Finding the thickness of a film with (110) faces that gives AlAs (zinc blende) a chosen electron affinity

At what thickness of a film with (110) faces does the electron affinity of AlAs (zinc blende) reach 4.332 eV, to within 0.030 eV? We answer this with calculations using PBE in GPAW 26.7.0. Calculations are possible at 6.1, 10.1, 14.2 and 18.2 Å, but not at any setting in between.

The first run, at 6.1 Å, gives 5.019 eV. At the extreme setting the value is too high. With no setting further out to try, the search has to continue on the opposite side, and 10.1 Å is the next candidate. Its result is 4.506 eV. Not far enough yet, so the next run goes further, to 14.2 Å. The result is 4.442 eV. The direction was right but the step too short, so we continue to 18.2 Å, which gives 4.339 eV. As this falls within the tolerance, we stop the search, having made four runs in total.